One candidate at a time, HSEsol calculations in VASP 6.6.1 are used to find which of 12 crystals that contain arsenic reaches a band gap of 6.0 eV, to within 0.1 eV. The calculations used structures previously relaxed with PBE. Already available for all candidates is the mean atomic mass:

| candidate | structure | mean atomic mass (u) |
|---|---|---|
| In2SbAs | R3m | 107 |
| CsCrAsPTe7 | P1 | 108 |
| GaIn2As2N | P3m1 | 77 |
| Ga3SbAsP | Cm | 73 |
| AlGaIn4As2P4 | Cm | 69 |
| Al3SbAs2 | I-4m2 | 59 |
| AlGa2As3 | P3m1 | 65 |
| Y2ScAsN4 | Pmm2 | 44 |
| Sc2AsPO8 | I-4m2 | 27 |
| AlInAsP | P3m1 | 62 |
| GaIn2As3 | Cm | 87 |
| B2AsN | P-4m2 | 28 |

Earlier results for crystals that contain arsenic show that those with a higher mean atomic mass mostly have a smaller band gap. This trend, which holds for crystals that contain arsenic, was used to guide the choice.

The first candidate is AlInAsP. Its band gap comes out as 1.3 eV.

The value falls short of the target. A lower mean atomic mass is chosen, that of B2AsN (28 u), giving 0.6 eV.

The result for B2AsN moved away from the target, against the rule of thumb. The mean atomic mass is therefore not all that counts. The search is continued. To raise the value, Sc2AsPO8 is calculated (mean atomic mass 27 u, lower): 6.0 eV.

With this result the search ends, since this crystal is the one being looked for.